Which of 12 crystals that contain indium has a mean nearest-neighbour distance of 2.119 Å, within 0.030 Å? To answer this, we run MACE-MPA-0 calculations in MACE, one candidate at a time. The table below lists the known mean atomic mass of each candidate.

```
candidate   structure  mean atomic mass (u)
In2BAsP2         Imm2                  62.9
KInP2O7            C2                  29.8
Al2In2Bi3P       Pmm2                 117.7
Al3In2P5          R3m                  46.5
GaIn2Te3         Immm                 113.7
Sc2In2BN5         R3m                  40.0
In2Au2SnSb      P-4m2                 144.0
In4TeSeS2        Fmm2                  91.2
InSbTe3            Cc                 123.9
Sc3InN4        P4/mmm                  38.2
YAl3InN5         Imm2                  35.5
YAlInN3          C2/m                  45.5
```

Earlier results for crystals that contain indium show that those with a higher mean atomic mass mostly have a larger mean nearest-neighbour distance. I use this to guide the choice.

We start with In4TeSeS2, whose mean nearest-neighbour distance comes out at 2.802 Å. With the result above the target, we turn to a lower mean atomic mass. The candidate KInP2O7 has a mean atomic mass of 29.8 u and gives 1.713 Å. Drawing a straight line through the last two points, we find the target at a mean atomic mass of roughly 52.7 u. We choose Al3In2P5, whose mean atomic mass of 46.5 u lies closest, and obtain 2.429 Å. The last two results suggest, by a straight line, a mean atomic mass of about 39.3 u for the target. Among the candidates left, Sc2In2BN5 (40.0 u) is nearest, and its result is 2.188 Å. Because the result is too high, we move to a lower mean atomic mass and choose YAl3InN5 (35.5 u). Its result is 2.103 Å. The result falls within the tolerance, so this is the crystal the search is after.